Which of the crystals of three elements has the density I was after

Which of 12 crystals of three elements has a density of 4.6 g/cm³, within 0.1 g/cm³? I worked through them one at a time with LDA calculations in CP2K.

The mean atomic mass is already known for every candidate, as listed below.

```
candidate,mean atomic mass (u)
AlIn2P3 (Cc),58
In2SeS (P-3m1),85
TlAgSe2 (I-42d),118
NiAs2O6 (P-31m),34
Mg2SeS (P-4m2),40
HgCdSe2 (R3m),118
Al5In3As8 (Amm2),67
RbPbBr3 (cubic perovskite),106
Hg2AsI (R3m),151
CaHgO2 (R-3m),68
SnPbP2 (P3m1),97
Ga3InP4 (P3m1),56
```

Earlier results for crystals of three elements suggest that the density is mostly higher when the mean atomic mass is higher. That guided my choice.

I began with Mg2SeS. Its density comes out at 2.7 g/cm³.

That is too low. The next candidate has a higher mean atomic mass. It is In2SeS, at 85 u, and it gives 5.3 g/cm³.

Fitting a straight line to the last two results, the target should be at a mean atomic mass of roughly 73 u. The closest remaining candidate is CaHgO2 (68 u), which gives 6.9 g/cm³.

That result for CaHgO2 goes against the trend, so the mean atomic mass alone doesn't decide it. I continued from this point. Since the value is too high, the next choice is Ga3InP4, whose mean atomic mass is lower at 56 u. The result is 4.4 g/cm³.

The straight line through the last two points hits the target around a mean atomic mass of 57 u. AlIn2P3 is closest among the rest, with 58 u, and gives 4.2 g/cm³.

That result for AlIn2P3 goes against the trend, so the mean atomic mass alone doesn't decide it. I continued from this point. To bring the value up, Al5In3As8 is chosen for its higher mean atomic mass (67 u). Result: 4.6 g/cm³.

This crystal is the one I was searching for.